**Finding a crystal with a chosen density of states near the Fermi level among crystals that contain tungsten**

Using optB86b-vdW in VASP, we calculate the density of states near the Fermi level of 13 crystals that contain tungsten, one at a time, until we find one at 0.33 states/eV per atom within 0.01 states/eV per atom. For every candidate, the mean atomic mass is known in advance and listed below.

| candidate | structure | mean atomic mass (u) |
|---|---|---|
| NaWO3 | cubic perovskite | 50.97 |
| TiTaAl5W | P4/mmm | 68.45 |
| TaWMoP3 | P3m1 | 92.28 |
| CoPtW2 | Pmm2 | 155.42 |
| TiWPC | P-6m2 | 68.67 |
| Hf2WC3 | I4/mmm | 96.14 |
| WN | NiAs type | 98.92 |
| CoW2 | Fmmm | 142.20 |
| TaWTe2Se2 | P-6m2 | 129.66 |
| Ta2W3 | R-3m | 182.68 |
| RbWP2F | P4/mmm | 70.05 |
| RbWN2F | P4/mmm | 63.26 |
| W2C | P-31m | 126.56 |

For crystals that contain tungsten, earlier results point to a simple trend: the mean atomic mass and the density of states near the Fermi level tend to rise together, so a higher mean atomic mass mostly means a higher density of states near the Fermi level. That trend guides our choice. Our first calculation is for Ta2W3, with a result of 0.41 states/eV per atom. That is too high, so next we take a crystal with a lower mean atomic mass: CoPtW2, whose mean atomic mass is 155.42 u. It gives 0.59 states/eV per atom. With CoPtW2 we ended up further from the target, contrary to the rule of thumb. Clearly mean atomic mass does not decide everything, and we continue. We are too high, which points to a crystal with a lower mean atomic mass. With 68.45 u, TiTaAl5W fits, and it gives 0.55 states/eV per atom. Too high. The next candidate should have a lower mean atomic mass, so we pick NaWO3, with 50.97 u, and get 0.20 states/eV per atom. A linear estimate from the last two results suggests a mean atomic mass of roughly 57.46 u. RbWN2F, with 63.26 u, is the nearest candidate left, and its result is 0.33 states/eV per atom. This is the crystal we were looking for.